The aim was to find which of 13 crystals that contain sulfur had a longitudinal speed of sound of 3.88 km/s, within 0.10 km/s. The longitudinal speed of sound was calculated for one candidate at a time with PBEsol in VASP.

The table below gives the known mean atomic mass of each candidate.

| candidate | structure | mean atomic mass (u) |
|---|---|---|
| NaLaS2 | R-3m | 56.5 |
| ZnCd2S3 | P3m1 | 64.4 |
| MgAl4CdS8 | F-43m | 35.8 |
| SnPb2S3 | I4/mmm | 104.9 |
| Mg2TeS | R3m | 52.1 |
| ZnBe3Se2S2 | R3m | 39.3 |
| Pd3PtS4 | Fmmm | 80.3 |
| Cd2SnS3 | P-3m1 | 73.3 |
| BPS3O | P1 | 25.7 |
| CuAg2SeC3S2N3 | Cm | 41.7 |
| Cd3HgTe2S2 | P3m1 | 107.1 |
| TaAu3S4 | P-43m | 112.5 |
| MgS | P6_3mc | 28.2 |

Earlier results for crystals that contain sulfur showed that those with a higher mean atomic mass mostly had a lower longitudinal speed of sound. This guided the choice of candidates. The search began with BPS3O, whose longitudinal speed of sound came out as 5.99 km/s. To bring the value down, a higher mean atomic mass was needed. Pd3PtS4, with a mean atomic mass of 80.3 u, came next and gave 4.59 km/s. A linear estimate from the last two results placed the target near a mean atomic mass of 108.0 u. The closest remaining candidate was Cd3HgTe2S2, at 107.1 u, which gave 3.33 km/s. A straight line through the last two results put the target at a mean atomic mass of about 95.4 u. Of the crystals left, SnPb2S3 came nearest (104.9 u), and it gave 3.85 km/s. This crystal satisfied the target within the tolerance, and no further candidates were checked.